**A worked search: effective hole mass across crystals of space group Pnma**

In this example we search 11 crystals of space group Pnma for one with an effective hole mass of 0.92 mₑ, within 0.08 mₑ. Each candidate's effective hole mass is calculated in turn with r2SCAN in VASP. The table below lists the band gap of each candidate, taken from earlier calculations.

| candidate | band gap (eV) |
|---|---|
| LaLuO3 | 4.7 |
| KBaI3 | 4.6 |
| LaLuS3 | 2.7 |
| YCrO3 | 2.0 |
| Al2SiO5 | 6.0 |
| SnS | 1.2 |
| Sr2Si | 0.6 |
| LaLuSe3 | 2.2 |
| TlPbCl3 | 3.3 |
| SrCaSi | 0.7 |
| LaInO3 | 3.5 |

In earlier results for crystals of space group Pnma, the band gap and the effective hole mass mostly rise together, with a larger band gap going with a larger effective hole mass. This tells us which candidate to pick. First, Al2SiO5: the calculation gives 2.48 mₑ. Too high. Following the rule of thumb, we move to a smaller band gap and try LaLuS3 (2.7 eV), which gives 0.53 mₑ. We are below the target, so we go to LaInO3, whose band gap is larger at 3.5 eV. This gives 1.05 mₑ. A linear estimate from the last two results suggests a band gap of about 3.3 eV. Among those left, TlPbCl3 is nearest at 3.3 eV. Its result is 0.90 mₑ. This is close enough, so this crystal is our answer after four runs.